This run series determines the share of Se replaced by Te at which the transverse speed of sound of Sn4Se3S5 (R3m) reaches 1.81 km/s, within 0.02 km/s. Each run is a PET-OMat-S calculation in UPET 0.3.1. Only the settings 0, 33.3, 66.7 and 100 % are available for runs.

A first calculation is made at 0 %. It returns 2.27 km/s. An extreme setting was used first. Its result is too high. This leaves the settings on one side only. The workflow selects 66.7 % from them and obtains 1.96 km/s. The linear estimate through the two latest points is 99 %. Rounded to an available setting, this is 100 %. The calculation there gives 1.81 km/s. This value lies within the tolerance. The search is complete after three runs.